Candidate by candidate, PBEsol calculations in the unnamed plane-wave code test 10 crystals of space group Pca2_1 for a density within 0.2 g/cm³ of 3.6 g/cm³.

For each candidate, the table lists the mean atomic mass, which is known beforehand.

<table>
<tr><th>candidate</th><th>mean atomic mass (u)</th></tr>
<tr><td>TiS2</td><td>37.3</td></tr>
<tr><td>HfO2</td><td>70.2</td></tr>
<tr><td>PdSnS</td><td>85.7</td></tr>
<tr><td>ZrS2</td><td>51.8</td></tr>
<tr><td>HfS2</td><td>80.9</td></tr>
<tr><td>NiBiP</td><td>99.5</td></tr>
<tr><td>HfSe2</td><td>112.1</td></tr>
<tr><td>ZrO2</td><td>41.1</td></tr>
<tr><td>PdSeS</td><td>72.5</td></tr>
<tr><td>NiAsP</td><td>54.9</td></tr>
</table>

Earlier data on crystals of space group Pca2_1 suggest that the mean atomic mass and the density rise together: a higher mean atomic mass mostly comes with a higher density. The choice of candidates follows this. The first candidate is PdSeS, and its density comes out at 6.0 g/cm³. To bring the value down, we try ZrO2, with a mean atomic mass of 41.1 u, which is lower. It returns 6.1 g/cm³. The result for ZrO2 moves away from the target, against the rule of thumb, so the mean atomic mass is not all that counts. The search continues. To bring the value down, we try TiS2, with a mean atomic mass of 37.3 u, which is lower. It returns 3.7 g/cm³. This crystal fits the target, and the search finishes after three runs.